Search among crystals that contain sulfur for a crystal with a set effective hole mass

It is to be found which of 13 crystals that contain sulfur reaches an effective hole mass of 0.694 mₑ to within 0.040 mₑ. For this, PBE+D3(BJ) calculations in CP2K 2026.2 are run on one candidate at a time.

The minimum direct gap of each candidate, as known from earlier calculations, is listed in the following table.

| candidate | minimum direct gap (eV) |
|---|---|
| SiS2 (Ibam) | 2.899 |
| MgZn2Cd2S5 (R3m) | 1.424 |
| Ga2S3 (Cc) | 1.684 |
| GaInS2 (R3m) | 0.912 |
| ZnCd2HgS4 (P3m1) | 0.643 |
| SnSeS (Cm) | 0.865 |
| SrSnS3 (Pnma) | 0.966 |
| Ga4TeSe2S (P2/m) | 0.714 |
| In2S3 (Cc) | 1.447 |
| SrSeS (Cc) | 0.864 |
| GaInSeS (P3m1) | 0.536 |
| GeS2 (P3_221) | 1.834 |
| GaCuS2 (I-42d) | 0.710 |

In choosing candidates, use is made of earlier results for crystals that contain sulfur, in which a larger effective hole mass was mostly found where the minimum direct gap was larger.

A first calculation was made for Ga4TeSe2S, giving 0.219 mₑ. To bring the result up, a candidate with a larger minimum direct gap is needed. The next calculation is for In2S3, with a minimum direct gap of 1.447 eV, and gives 0.529 mₑ. From a straight line through the last two points, the target is expected at a minimum direct gap of about 1.837 eV. The run was made for GeS2, whose minimum direct gap of 1.834 eV is closest, giving 0.954 mₑ. The linear estimate based on the last two results is a minimum direct gap of about 1.597 eV. Since Ga2S3, with 1.684 eV, comes nearest among the remaining candidates, it was chosen, and 0.683 mₑ was found. With this result, the crystal sought is identified, and the search is stopped.